The mean nearest-neighbour distance of crystals of three elements and the choice of a suitable crystal

Using PBEsol in ABINIT, the mean nearest-neighbour distance is calculated for one candidate after another, in order to find which of 10 crystals of three elements reaches 2.37 Å within 0.02 Å. The following table gives the mean atomic mass of all candidates, as known beforehand.

| candidate | structure | mean atomic mass (u) |
|---|---|---|
| Li8S3O | Pm-3m | 14.0 |
| CaTiO3 | P4mm | 27.2 |
| GaAlP2 | R3m | 39.7 |
| AlGa3P4 | P-4m2 | 45.0 |
| ScGaN2 | R-3m | 35.7 |
| MgSnO2 | P-6m2 | 43.8 |
| Al2NiPt | Heusler | 76.9 |
| Zn2SnO4 | Imma | 44.8 |
| Ag4IBr3 | Pm-3m | 99.8 |
| GaBiS3 | R3c | 75.0 |

Since earlier results for crystals of three elements show that a higher mean atomic mass mostly accompanies a larger mean nearest-neighbour distance, this relation serves as a guide in choosing among the candidates. The search begins with ScGaN2. Its mean nearest-neighbour distance is calculated to be 2.16 Å. The result lies below the target. The next choice is therefore Zn2SnO4, whose mean atomic mass of 44.8 u is higher. Its result is 2.01 Å. The result for Zn2SnO4 moved away from the target, contrary to the rule of thumb. The mean atomic mass is therefore not all that determines the result. The search continues. Since the value is too low, a candidate with a higher mean atomic mass is chosen, namely Al2NiPt (76.9 u). The calculation gives 2.57 Å. The last two results suggest, by a linear estimate, a mean atomic mass of about 65.4 u. GaBiS3 is closest among those left, at 75.0 u. It yields 2.45 Å. To lower the result, the search moves to a lower mean atomic mass: AlGa3P4, with 45.0 u, gives 2.36 Å. This crystal is therefore the one sought, and the search ends.